# Biaxial strain in the (001) plane and the density of ZnGeN2 (Pna2_1)

The aim was to find the biaxial strain in the (001) plane at which the density of ZnGeN2 (Pna2_1) reached 6.193 g/cm³, within 0.030 g/cm³. Each run was a PBEsol calculation in GPAW 26.7.0. The calculations could be set up only at the following settings: -3, -1.5, 0, +1.5 and +3 %.

The first calculation was done at 0 % and gave 6.054 g/cm³. At this point the result was too low. It is known that stretching a crystal usually lowers its density, so the search moved to -3 %. This gave 6.333 g/cm³.

The straight line through the two latest points met the target at about -1.5 %. At -1.5 %, the nearest available setting, the result was 6.191 g/cm³. That value was close enough to 6.193 g/cm³, and the search stopped there, having taken three runs.